Tuning of the formation energy of Zr7HfN8 (C2/m) by share of N replaced by C

For Zr7HfN8 (C2/m), the share of N replaced by C giving a formation energy of -1.243 eV/atom within 0.020 eV/atom is located with PET-OMat-S calculations in UPET 0.3.1. Runs are restricted to 0, 37.5, 62.5, 75 and 100 %, and no other settings can be used.

The first run, at 37.5 %, gives -1.527 eV/atom. Since the result is too low and one run does not show the direction, 75 % is tried next. The result is -1.195 eV/atom.

As the target is bracketed by 37.5 % and 75 %, the intermediate setting 62.5 % is taken. It gives -1.314 eV/atom. The target of -1.243 eV/atom is bracketed by the adjacent settings 62.5 % and 75 %, neither of which is close enough. The best available result is therefore -1.195 eV/atom, from 75 %. A straight line between the two results reaches -1.243 eV/atom at approximately 70 %.